Among 10 crystals that contain titanium, one with a bulk modulus of 206.4 GPa ± 5.0 GPa is sought. Each candidate is calculated in turn, using PET-OMAD-S in UPET 0.3.1. Earlier calculations give the following values of mean nearest-neighbour distance for the candidates.

| candidate | structure | mean nearest-neighbour distance (Å) |
|---|---|---|
| Hf3Ti2WN6 | C2/m | 2.1627 |
| Hf3Ti2MoN6 | C2/m | 2.1538 |
| ScTiRu2 | P4/mmm | 2.6832 |
| Ti2NbW3N6 | P3m1 | 2.1541 |
| Ti3Nb2N5 | R-3m | 2.1261 |
| Ti3CN2 | C2/c | 2.1010 |
| TiAlWC | P6_3mc | 2.2636 |
| TiMoSi | Fmmm | 2.5316 |
| TiAl | P4/mmm | 2.7973 |
| Ti3WSi8 | Amm2 | 2.4773 |

Among crystals that contain titanium, a larger mean nearest-neighbour distance mostly goes with a lower bulk modulus, according to earlier results. The search uses this.

1. Ti3WSi8 is calculated first: 146.4 GPa.
2. The value is too low. TiAlWC, with a smaller mean nearest-neighbour distance of 2.2636 Å, comes next and gives 170.6 GPa.
3. Below target. Ti3Nb2N5, whose mean nearest-neighbour distance is smaller at 2.1261 Å, gives 283.3 GPa.
4. The last two results, joined by a straight line, place the target near a mean nearest-neighbour distance of 2.2199 Å. Hf3Ti2WN6, with 2.1627 Å, is closest of those left. Result: 282.4 GPa.

No remaining candidate has a mean nearest-neighbour distance between 2.1627 Å and 2.2636 Å, the range implied by the results so far and by the search rule. The search therefore ends without a match. Closest value: 170.6 GPa, for TiAlWC.